We determine the pressure for which the volume per atom of C (P6_3/mmc) equals 8.4 Å³ within 0.1 Å³, and we do so by running rev-vdW-DF2 calculations in VASP 6.6.1. We can only run the calculations at 0, 2, 4 and 8 GPa.

The first run, at 0 GPa, gives 8.7 Å³.

The current value is too high, and pressure lowers the volume per atom. The next setting is therefore 4 GPa. It returns 8.1 Å³.

From a linear estimate based on the last two runs, we expect the target near 2.0 GPa. We run at 2 GPa, the closest available setting, and obtain 8.3 Å³.

Since the value is within the tolerance, the search ends.